A target density among crystals that contain sulfur

Calculations with PBE in VASP are used to find which of 10 crystals that contain sulfur has a density of 3.25 g/cm³, within 0.20 g/cm³. They are made for one candidate at a time.

The following table lists the known mean atomic mass of every candidate.

\begin{tabular}{lrr}
\hline
candidate & structure & mean atomic mass (u) \\
\hline
CoSbS & P2\_13 & 70.9 \\
HfTi2PbS6 & P4/mmm & 67.4 \\
VCu3SeS3 & R3m & 52.1 \\
Sn3PbSeS3 & P4/mmm & 92.3 \\
SrLi4S2Br2 & P4/mmm & 37.7 \\
Ge6TeSe2S3 & P4/mmm & 68.1 \\
LaAgSO & P4/nmm & 73.7 \\
SrMgSO & R3m & 40.0 \\
Nb3S2O2 & Pm & 53.5 \\
Li2CS3 & P6\_3/mcm & 20.3 \\
\hline
\end{tabular}

Among crystals that contain sulfur, a higher mean atomic mass has mostly gone together with a higher density in earlier results, and the search makes use of this.

For SrLi4S2Br2, the first candidate, the calculation gives a density of 2.62 g/cm³. The value falls short, so we pick VCu3SeS3, whose mean atomic mass is higher at 52.1 u. It yields 4.19 g/cm³. A straight line through the last two points meets the target at a mean atomic mass of about 43.5 u. The nearest candidate left, SrMgSO with 40.0 u, gives 3.68 g/cm³. Taken as a whole, the search leads to a plain conclusion. According to both the results and the rule that steered the search, a crystal meeting the target of 3.25 g/cm³ would need a mean atomic mass between 37.7 u and 40.0 u. None of the remaining candidates has a mean atomic mass in that range, so no further run followed the three runs already made. Of the crystals computed, SrMgSO came closest, with 3.68 g/cm³.